Among 11 crystals that contain calcium, one with an effective electron mass of 0.41 mₑ is sought. The tolerance is 0.03 mₑ. Candidates are calculated one after the other with PBEsol+D3(BJ) in GPAW. The structures used here come from an earlier relaxation with PBEsol.

Earlier calculations give the band gap of each candidate. The table lists them.

```json
[
  {"candidate": "CaMg2BiAs", "structure": "P3m1", "band gap (eV)": 0.466},
  {"candidate": "BaCaPI", "structure": "Pmm2", "band gap (eV)": 0.498},
  {"candidate": "BaCaAsI", "structure": "Pmm2", "band gap (eV)": 0.518},
  {"candidate": "Ca2PI", "structure": "R-3m", "band gap (eV)": 1.484},
  {"candidate": "CaTeO4", "structure": "I4_1/a", "band gap (eV)": 2.058},
  {"candidate": "CaSeO4", "structure": "I4_1/a", "band gap (eV)": 3.448},
  {"candidate": "SrCaH4", "structure": "Pmn2_1", "band gap (eV)": 2.719},
  {"candidate": "CaH2", "structure": "Pnma", "band gap (eV)": 2.801},
  {"candidate": "BaCaH4", "structure": "Pmn2_1", "band gap (eV)": 2.112},
  {"candidate": "CaBeSeS", "structure": "P3m1", "band gap (eV)": 1.507},
  {"candidate": "CaSO4", "structure": "I4_1/a", "band gap (eV)": 6.090}
]
```

The candidates are crystals that contain calcium. For such crystals that contain calcium, earlier results link a larger band gap with a larger effective electron mass in most cases. The choice relies on this link.

First candidate: SrCaH4. The calculation gives 0.89 mₑ.

Too high. The next pick is BaCaAsI, whose band gap is smaller, at 0.518 eV. The result is 0.31 mₑ.

This lies below the target. The search moves to a larger band gap. The candidate is Ca2PI (1.484 eV), and it gives 0.43 mₑ.

That is the crystal looked for. No further candidates are needed.